We vary the share of Y replaced by Sc for YSb (rock salt). The goal is a density of 5.75 g/cm³, within 0.02 g/cm³. The calculations use PBE in GPAW. Only a fixed set of settings is available. These are 0, 33.3, 66.7 and 100 %.

The first setting tried is 0 %. It yields 5.89 g/cm³. The first run used the setting at one end of the range, and its result was too high. Only settings on one side of it are left. The next run uses 33.3 %. It gives 5.75 g/cm³. The tolerance is met. The search took two runs in total.